Question: which of 14 crystals of three elements reaches a transverse speed of sound of 4.4 km/s, within 0.1 km/s? Candidates are taken one by one and calculated with optB88-vdW in VASP 6.6.1.

Earlier calculations give the following values of mean nearest-neighbour distance for the candidates.

```
candidate         structure  mean nearest-neighbour distance (Å)
TiTaW2              Heusler                               2.7786
CaTiO3     cubic perovskite                               2.0953
TiPtSi         half-Heusler                               2.5553
Pb2TeSe                R-3m                               3.1507
LiMgBi         half-Heusler                               2.9502
TaNiSi         half-Heusler                               2.4551
NbNiSi         half-Heusler                               2.4564
V2CN                  P-6m2                               1.9771
ZrPtSi         half-Heusler                               2.6583
Mg2AuAs             Heusler                               2.9052
NbAlRu2             Heusler                               2.6774
Ba3PbO                Pm-3m                               2.9814
Al2CoPt             Heusler                               2.5840
HfPtSi         half-Heusler                               2.6425
```

In previous results for crystals of three elements, the transverse speed of sound is mostly lower when the mean nearest-neighbour distance is larger. That trend guides which candidate to try. First calculated: NbAlRu2, giving 3.6 km/s. Since the value lies below the target, we take TaNiSi, whose mean nearest-neighbour distance is smaller at 2.4551 Å. Its result is 2.6 km/s. TaNiSi does not follow the rule of thumb: its result is further from the target. Other factors besides mean nearest-neighbour distance play a part, so we go on. Since the value lies below the target, we take V2CN, whose mean nearest-neighbour distance is smaller at 1.9771 Å. Its result is 4.4 km/s. This crystal is the one that was looked for, so the search stops here.